### Finding the pressure that gives MgCdS2 (P3m1) a chosen volume per atom

Target: a volume per atom of 20.7 Å³ for MgCdS2 (P3m1), within 0.1 Å³. The setting to vary is the pressure. All runs use LDA in the unnamed code. Only 0, 2, 4 and 8 GPa can be used. Other settings are not available for runs.

The search starts at 0 GPa. The result is 22.9 Å³. So far the result is too high. Since pressure lowers the volume per atom, the search moves to 2 GPa. That run gives 22.2 Å³.

The last two runs suggest, on a straight line, a setting of about 6.3 GPa. The nearest available one is 8 GPa. At 8 GPa, the value is 20.7 Å³. This is within the tolerance. The search ends.